The mean nearest-neighbour distance of Mo4Se7S (Cm) as a function of the pressure

For Mo4Se7S (Cm), we look for the pressure that brings the mean nearest-neighbour distance to 2.480 Å, allowing a tolerance of 0.001 Å. Each run is a PBE+D3(BJ) calculation in VASP 6.6.1. Only the following settings can be computed: 0, 1, 2, 3 and 4 GPa.

At 0 GPa, the first calculation yields 2.495 Å. The result is too high. Physics helps with the next choice here: pressure usually brings the atoms closer together. Following this, we move to 1 GPa, which gives 2.491 Å.

Fitting a straight line to the last two points, we expect the target at roughly 3.8 GPa. The closest available choice, 4 GPa, yields 2.480 Å. This is within the tolerance, so the search ends here.